We looked for a mean nearest-neighbour distance of 2.430 Å, within 0.030 Å, among 11 crystals that contain silicon. One candidate at a time was calculated with PBEsol in GPAW 26.7.0. The candidates and their known mean atomic mass are listed below.

\begin{tabular}{lrr}
\hline
candidate & structure & mean atomic mass (u) \\
\hline
Si3Ge & P3m1 & 39.22 \\
LaScSi2O7 & C2 & 32.00 \\
Si7C3 & Imm2 & 23.26 \\
Si6C5 & C2/m & 20.78 \\
Si4Sn5Pb7 & P3m1 & 134.77 \\
Mg2SiGeN4 & Pc & 25.67 \\
Hf3Co4Ni2Si6 & F222 & 70.47 \\
SiSn & I2\_12\_12\_1 & 73.40 \\
Si3Ge9Sn4 & P3m1 & 75.80 \\
Ni3PtSiPb & P3m1 & 101.07 \\
TaSi3C4 & P3m1 & 39.16 \\
\hline
\end{tabular}

In earlier results for crystals that contain silicon, crystals whose mean atomic mass is higher mostly have a larger mean nearest-neighbour distance. We rely on this trend when selecting candidates.

The first calculation, for LaScSi2O7, gave 1.744 Å. The last result fell short of the target. We therefore moved to a higher mean atomic mass and calculated Ni3PtSiPb (101.07 u), obtaining 2.421 Å. It is therefore the crystal that was looked for. The search required two runs.